Setting the band gap of NiO (rock salt) through the biaxial strain in the plane normal to [110]

For NiO (rock salt), we look for the biaxial strain in the plane normal to [110] giving a band gap of 0.82 eV, accepting results within 0.01 eV. The calculations use r2SCAN in the unnamed plane-wave code. No intermediate settings are available, as runs are limited to -3.58, -3.45, -0.37 and 0 %.

The search begins with a run at 0 %. The result is 0.85 eV. The first run used a setting at the end of the available range, and its result was too high. Only settings on one side therefore remain, and the next to try is −0.37 %, which gives 0.82 eV. The result is close enough to 0.82 eV, and the search stops here after two runs.